# Finding the strain along [001] under uniaxial stress that gives CaSe (rock salt) a target mean nearest-neighbour distance

For CaSe (rock salt), find the strain along [001] under uniaxial stress that gives a mean nearest-neighbour distance of 2.9348 Å, to within 0.0004 Å. You compute each setting with PBEsol in VASP 6.6.1. For this task, you pick your runs from 0, +0.75, +1.5 and +2.25 % and from nothing else.

Run one uses 0 % and returns 2.9378 Å. The first value is too high, and the setting behind it already lies at the edge of the range. The remaining candidates all lie on one side, and +0.75 % comes next. It yields 2.9348 Å. The value is within the tolerance, and the search ends after two runs.